**A search among crystals that contain antimony for a chosen volume per atom**

Among 8 crystals that contain antimony, I looked for one with a volume per atom of 16.890 Å³, within 0.600 Å³, calculating the volume per atom with r2SCAN in VASP for one candidate at a time.

The mean atomic mass is already known for every candidate and is listed below:

\begin{tabular}{lr}
\hline
candidate & mean atomic mass (u) \\
\hline
In5Sb2As3 (I-4m2) & 104.2 \\
Ga4SbP2N (P-4m2) & 59.6 \\
SrHfSb2Te2 (P4mm) & 127.5 \\
Ru4SbP (P4mm) & 92.8 \\
B4Sb2PN (R3m) & 41.5 \\
Cd3BiSbAs2 (P-6m2) & 116.8 \\
AlInSbAs (Pmm2) & 84.6 \\
Sb2O3 (Pccn) & 58.3 \\
\hline
\end{tabular}

The search was guided by a trend seen in earlier results for crystals that contain antimony, namely that a higher mean atomic mass mostly comes with a larger volume per atom.

The first calculation, for SrHfSb2Te2, gave 28.614 Å³.

Since this exceeds the target, I turned to a crystal with a lower mean atomic mass, namely AlInSbAs (84.6 u), and obtained 28.733 Å³.

Against the rule of thumb, AlInSbAs took the value away from the target, which shows that the mean atomic mass is not all that counts. The search continued from there. To bring the value down, the next crystal needed a lower mean atomic mass. I took B4Sb2PN, with 41.5 u, and the result was 13.690 Å³.

Joining the last two results by a straight line suggests a mean atomic mass of about 50.7 u. I took Sb2O3 (58.3 u), the nearest of those left, and obtained 16.778 Å³.

This is the crystal sought. The search took four runs in total.